The aim is to identify, among 10 crystals that contain titanium, a crystal whose formation energy is −2.2433 eV/atom within 0.1000 eV/atom. Candidates are calculated sequentially with PBE, using VASP. The candidates and their mean nearest-neighbour distance, known from earlier calculations, are as follows.

```
candidate          mean nearest-neighbour distance (Å)
Ti3Ge2SnC2 (P3m1)                               2.2321
Ti2O3 (R-3m)                                    1.8208
HfTi2CN2 (I4mm)                                 2.1201
TiGeO4 (P-42_1m)                                1.9226
Hf2Ti2CN3 (R-3m)                                2.2047
TiPdGe (P4/nmm)                                 2.6126
Hf2TiSi3C6 (P31m)                               1.9460
Li2Ti (P6_3/mmc)                                2.7274
Cs4TiSnI12 (R-3m)                               3.1473
TiAlInCu (P4mm)                                 2.6965
```

Earlier results for crystals that contain titanium show that those with a larger mean nearest-neighbour distance mostly have a higher formation energy. This guides the choice of candidates.

Cs4TiSnI12 is calculated first. Its formation energy is −1.1603 eV/atom. As the result lies above the target, TiAlInCu is chosen next for its smaller mean nearest-neighbour distance of 2.6965 Å. It yields −0.1740 eV/atom. Against the rule of thumb, TiAlInCu lies further from the target than the previous candidate. The mean nearest-neighbour distance is therefore not the only factor, and the search goes on. Since the value exceeds the target, the search moves to a smaller mean nearest-neighbour distance and takes Ti2O3 (1.8208 Å). Its result is −2.5471 eV/atom. A linear estimate from the last two results puts the target near a mean nearest-neighbour distance of 1.9329 Å. The nearest remaining candidate is TiGeO4 (1.9226 Å), which yields −2.2880 eV/atom. The value is within the tolerance of the target, so this is the crystal that was looked for, and four runs were needed.